Finding a crystal with a chosen density among crystals that contain oxygen

Among 10 crystals that contain oxygen, I looked for one with a density of 5.410 g/cm³, within 0.200 g/cm³. I calculated the density with LAK in VASP 6.6.1, one candidate at a time.

Here are the candidates with their mean atomic mass, which I had before the search.

| candidate | structure | mean atomic mass (u) |
|---|---|---|
| MgSnB2O6 | R-3 | 26.1 |
| SnO2 | P4_2/mnm | 50.2 |
| ZrHf3O8 | I-42m | 62.9 |
| Y2AsPO8 | I-4m2 | 34.3 |
| TiO2 | I4_1/amd | 26.6 |
| Ca2ZrSnO6 | Fm-3m | 38.6 |
| MgPb2TeO6 | Fm-3m | 66.2 |
| AlBO3 | R-3c | 17.2 |
| HfTi2Pb3O9 | P4mm | 69.3 |
| ScAl2InO6 | R3 | 31.0 |

Among crystals that contain oxygen, the earlier calculations mostly pair a higher mean atomic mass with a higher density. I applied this rule only to crystals that contain oxygen when choosing the next candidate.

First I calculated Y2AsPO8 and got 4.463 g/cm³. That is too low, so I moved to a crystal with a higher mean atomic mass: Ca2ZrSnO6, at 38.6 u. It gave 4.695 g/cm³. A linear estimate from the last two results points to a mean atomic mass of about 51.9 u. Among those left, SnO2 with 50.2 u comes closest, and its result was 6.819 g/cm³. The search ended with no crystal found. From the rule I followed and the values collected so far, I expected the mean atomic mass of the wanted crystal to fall between 38.6 u and 50.2 u. No candidate left untried has a mean atomic mass in that interval. Of the crystals I did compute, Ca2ZrSnO6 came closest, with 4.695 g/cm³.